### The Debye temperature of Be2SiGeP4 (I-4) as a function of share of P replaced by As: locating the target

For Be2SiGeP4 (I-4), we are looking for the share of P replaced by As that gives a Debye temperature of 489.2 K within 8.0 K. Each run is a MACE-MPA-0+D3(BJ) calculation in MACE. We can carry out the calculations at 0, 25, 50, 75 and 100 %, and at no other settings.

We started at 75 % and got 417.1 K. Since the value is too low and one run can't show the direction, we checked 25 % as well, which gives 493.8 K. This meets the target of 489.2 K within the tolerance, and the search is finished. By interpolation between the runs, exactly 489.2 K lies at about 28.0 %.